Our task is to find, among 8 films that contain chlorine, a crystal with an ionisation energy of 6.13 eV, within 0.07 eV. Each candidate is calculated in turn with SCAN, using VASP 6.6.1. All crystal structures had first been relaxed with PBE, and the calculations were then carried out on those structures.

The following table summarises the band gap for all candidates, as obtained in earlier calculations.

```
candidate,crystal structure,film,band gap (eV)
Cs6IClO2(11-20),P-6m2,12.2 Å,1.42
RbNaICl(110),P4mm,9.7 Å,4.48
CsNaCl2(11-20),R-3m,6.7 Å,4.71
BaBrCl(100),P4/nmm,4.9 Å,5.83
Cd2P3Cl(001),C2/c,11.3 Å,0.23
CsCl(110),rock salt,22.5 Å,4.85
KCl(110),rock salt,13.5 Å,5.06
Rb2TiCl6(111),Fm-3m,11.8 Å,2.55
```

Among films that contain chlorine, a larger band gap has mostly gone together with a higher ionisation energy in earlier results. We use this trend to decide which candidate to try next. The search opens with RbNaICl(110), whose calculated ionisation energy is 5.99 eV. Since the value is too low, the search turns to a larger band gap, choosing CsNaCl2(11-20) (4.71 eV). It gives 5.77 eV. The rule of thumb fails for CsNaCl2(11-20), whose result lies further from the target, and this reminds us that the band gap is not the only influence. We carry on with the search. To raise the result, a candidate with a larger band gap is selected: CsCl(110) (4.85 eV), giving 5.76 eV. Against the rule of thumb, the result for CsCl(110) moved away from the target, so the band gap alone does not settle the matter. We proceed with the next step. As the last result is too low, we pick KCl(110), whose band gap of 5.06 eV is larger, and find 6.12 eV. This crystal thus meets the target of 6.13 eV within the tolerance, and the search is complete after four runs.